### The pressure at which FeNi3 (Cu3Au type) attains a given shortest interatomic distance

The question is at which pressure the shortest interatomic distance of FeNi3 (Cu3Au type) reaches 2.468 Å, within 0.002 Å. Calculations with PBE in the unnamed plane-wave code provide the answer. Only the settings -2, -1, 0, 0.3, 0.7, 1.5, 3, 7.5 and 10 GPa can be examined, as the runs are restricted to these values.

The first calculation, at 0.3 GPa, gives 2.505 Å. Because pressure usually brings the atoms closer together, a result that is too high points to the side of the range where 0.7 GPa lies, and the run at that setting gave 2.503 Å.

The straight line connecting the two latest results crosses the target at about 7.70 GPa, and the nearest available choice, 7.5 GPa, gives 2.477 Å. From the last two runs, a linear estimate puts the target at roughly 9.85 GPa. The closest setting that can be used is 10 GPa, where the value is 2.468 Å. That result falls within the tolerance, which brought the search to an end.